The target for Al3Cu4Ru3 (Pm) is a lattice parameter a of 4.815 Å, within 0.001 Å. The setting to find is the pressure, and LDA calculations in SIESTA are used for it. Calculations can be done at 0, 2.5, 5 and 10 GPa and at no other setting.

At 10 GPa, the result is 4.805 Å. We are too low at the moment. Since pressure usually shortens the lattice parameters, 2.5 GPa is the sensible next step. It comes out at 4.809 Å. The last step helped but fell short, so we go on to 0 GPa, which gives 4.814 Å. This meets the target, and we stop.

Every calculation mentioned above appears below, in running order.

| pressure (GPa) | a (Å) |
|---|---|
| 10 | 4.805 |
| 2.5 | 4.809 |
| 0 | 4.814 |